Here I try to find, out of 10 gallium-doped crystals that contain carbon, one whose maximum gap near the Fermi level is 1.055 eV within 0.200 eV. Each candidate is calculated separately with r2SCAN in VASP.

For each candidate, the change in volume per atom is available from earlier calculations:

| candidate | crystal structure | defect | change in volume (%) |
|---|---|---|---|
| SiC | wurtzite | Ga-doped, cell of 36 atoms | 1.14 |
| Na2MgC2O6 | R-3 | Ga-doped, cell of 44 atoms | 3.88 |
| SiC2N4 | Pn-3m | Ga-doped, cell of 56 atoms | 2.12 |
| ZrC | P6_3mc | Ga-doped, cell of 36 atoms | -1.14 |
| GeSiC2 | P-4m2 | Ga-doped, cell of 32 atoms | 0.33 |
| SiCO4 | P2_1 | Ga-doped, cell of 24 atoms | 15.14 |
| C | Ia-3 | Ga-doped, cell of 32 atoms | 5.80 |
| SnC | zinc blende | Ga-doped, cell of 32 atoms | -1.42 |
| GeC | P3m1 | Ga-doped, cell of 30 atoms | 0.32 |
| Sr2SiCN4 | C2/m | Ga-doped, cell of 32 atoms | 0.99 |

Earlier results for gallium-doped crystals that contain carbon show that those with a larger change in volume per atom mostly have a larger maximum gap near the Fermi level. I used this to choose among the candidates.

For Ga-doped GeSiC2, the first candidate, I get 1.726 eV. To bring the value down, I pick Ga-doped SnC, with a smaller change in volume per atom (-1.42 %), and get 1.068 eV. It matches the target of 1.055 eV, so the search ends with this crystal.